Goal: find the strain along [100] under uniaxial stress at which W2TeS3 (Pmc2_1) has a minimum direct gap of 1.12 eV within 0.01 eV, using PBE+D3(BJ) calculations in VASP. Sampling is restricted to -3.6, -2.4, -1.2 and 0 %, with nothing in between.

A first calculation at -1.2 % returns 1.20 eV. Since the value is too high and a single run cannot tell the direction, 0 % is tried next, giving 1.23 eV. From the last two results, a straight line suggests roughly -4.4 %. The nearest choice is -3.6 %, which gives 1.12 eV. The target of 1.12 eV is met within the tolerance, and the search is complete after three runs.